The aim is to find the biaxial strain in its plane at which CdPbO2 (single layer) has a mean nearest-neighbour distance of 2.2449 Å, to within 0.0010 Å. Calculations use SevenNet-0+D3(BJ) in SevenNet. Runs are possible only at -2, -1, 0, +1 and +2 %, so the answer is limited to these settings.

The search begins at 0 %, which gives 2.2573 Å. Setting -1 % is tried next and gives 2.2494 Å. The choice follows from the last result being too high, since stretching a crystal usually moves its atoms apart. From the last two runs, a linear estimate gives -1.6 %. At -2 %, the closest available setting, the result is 2.2420 Å. Neither -2 % nor -1 % meets the tolerance, although the target of 2.2449 Å lies between their results and the two settings are neighbours. The closest result is 2.2420 Å, from -2 %. Drawing a straight line between both results gives about -1.6 % for the target.

Every run described above appears in the following table, in order of execution.

```
strain (%)	mean nearest-neighbour distance (Å)
0	2.2573
-1	2.2494
-2	2.2420
```